The goal is to find the strain along [100] under uniaxial stress that brings the band gap of Mo4TeSe4S3 (Cm) to 0.64 eV, with a tolerance of 0.01 eV. Each run is a PBE+D3(BJ) calculation in VASP. Keep in mind that runs exist for 0, +1, +2 and +3 % only.

The first run, at 0 %, gives 0.59 eV.

Our first run sat at the end of the range of settings, and its value came out too low. Only settings on one side remain, so we try +2 % next, which gives 0.69 eV.

From a straight line through the last two points, the target should lie near +1.0 %. The closest setting we can use is +1 %, and there the result is 0.64 eV.

This is within the tolerance, so the search ends here.

All runs so far are summarised below, listed in the order in which they were made.

| strain (%) | band gap (eV) |
|---|---|
| 0 | 0.59 |
| 2 | 0.69 |
| 1 | 0.64 |